This search looks among 11 crystals that contain tin for a band gap of 2.2 eV within 0.1 eV. Candidates are taken one by one, and each is calculated with HSE06@PBE in GPAW. All calculations start from structures previously relaxed with LDA. For all candidates, the mean atomic mass is known in advance:

```
candidate           mean atomic mass (u)
RbKSn2O3 (R-3m)                       59
SnO2 (rutile)                         50
HfGe3Sn4N8 (Pm)                       61
HfGe2SnO8 (P-1)                       48
HfSnS3 (Pnma)                         79
Ga2Cd3SnO8 (Cm)                       52
Ge2SnTe2Se (P3m1)                    100
Si3SnC4 (P-43m)                       31
Be2SiSnN4 (Ama2)                      28
TaAlSn2O6 (P4/mmm)                    54
Ca2HfSnO6 (P2_1/c)                    47
```

We can use a trend from earlier results for crystals that contain tin: those with a higher mean atomic mass mostly show a smaller band gap. The search begins with Ge2SnTe2Se, for which the band gap is 0.4 eV. Since the result is below the target, the next candidate should have a lower mean atomic mass. We choose HfSnS3 (79 u), which gives 1.4 eV. From a straight line through the two most recent results, the target corresponds to a mean atomic mass of about 62 u. The closest remaining crystal is HfGe3Sn4N8 (61 u), with a result of 1.4 eV. This is too low, so we move to a crystal with a lower mean atomic mass: SnO2, with 50 u. It gives 3.0 eV. We next take TaAlSn2O6, whose mean atomic mass of 54 u is closest to the linear estimate of 56 u from the last two results. It gives 2.2 eV. This meets the target: TaAlSn2O6 has 2.2 eV, found in five runs.